Among 13 crystals that contain indium, the workflow seeks one with a band gap within 0.1 eV of 0.7 eV, calculating the band gap with PBEsol in CP2K for one candidate at a time. Geometries were relaxed with PBE in a preceding step. The mean atomic mass of each candidate is already known:

| candidate | mean atomic mass (u) |
|---|---|
| AlInAsP (Pmm2) | 61.9 |
| AlIn4Sb3N2 (R3m) | 88.0 |
| InNi2 (P6_3/mmc) | 77.4 |
| ScInTeS2 (Imm2) | 70.3 |
| AlIn4P5 (R3m) | 64.1 |
| YScAl2In4N8 (Fmm2) | 47.4 |
| ScAl2InN4 (I-42m) | 33.7 |
| ScInO3 (P6_3/mmc) | 41.6 |
| Al2GaInN4 (P4mm) | 36.8 |
| AlInO3 (Cc) | 38.0 |
| LiInO (P4/mmm) | 45.9 |
| Ga3In3As2P4 (Cm) | 68.9 |
| Al2InN3 (Immm) | 35.1 |

Within crystals that contain indium, candidates with a higher mean atomic mass have mostly shown a smaller band gap in earlier results, which directs the selection. Starting with Al2InN3, the result is 2.3 eV. Since the value is too high, the next candidate is AlIn4P5, whose mean atomic mass is higher (64.1 u). Result: 0.7 eV. The crystal therefore meets the target 0.7 eV, which completes the search.